Screening films that contain oxygen by ionisation energy

Among 14 films that contain oxygen, I want one whose ionisation energy is 5.381 eV, within 0.090 eV. I run r2SCAN in VASP, one candidate after another.

From previous calculations, the candidates have the following mean nearest-neighbour distances:

```
candidate         crystal structure    film  mean nearest-neighbour distance (Å)
ZrO2(100)                    Pca2_1   7.9 Å                                2.026
ScGaO3(001)                    Pnma   5.0 Å                                1.934
LaCuO2(11-20)                  R-3m   9.6 Å                                1.931
CdSeO4(100)                  Pmn2_1   6.6 Å                                1.747
Ba2YTaO6(110)                 Fm-3m   8.9 Å                                2.149
BiPO4(001)                     Cmcm   7.2 Å                                1.664
NaCNO(11-20)                    R3m   6.9 Å                                1.481
Ti2N2O(010)                      Cc   5.1 Å                                1.874
Ba2TaBiO6(010)                 C2/m   6.1 Å                                2.105
PdAs2O6(11-20)                P-31m   4.9 Å                                1.777
AgReO4(001)                  I4_1/a   8.5 Å                                1.874
Mg2Ge3O8(100)                  C2/m   4.9 Å                                1.877
V2CdO6(010)                    C2/m   7.2 Å                                1.744
ScAl2GaO6(10-10)              P-3m1  10.9 Å                                1.873
```

My choice follows earlier results for films that contain oxygen, in which the ionisation energy is mostly lower where the mean nearest-neighbour distance is larger. Ti2N2O(010) comes first. It gives 6.086 eV. Too high. Moving to a larger mean nearest-neighbour distance, the next choice is ScGaO3(001) (1.934 Å), which yields 6.785 eV. ScGaO3(001) went the wrong way, contrary to the rule of thumb. The mean nearest-neighbour distance does not decide everything. The search goes on. Since the result is too high, Ba2TaBiO6(010) is chosen next for its larger mean nearest-neighbour distance of 2.105 Å. It yields 5.491 eV. Linear estimate: the target lies near a mean nearest-neighbour distance of 2.120 Å. The closest remaining candidate is Ba2YTaO6(110) (2.149 Å), which gives 5.466 eV. This crystal fits, which ends the search.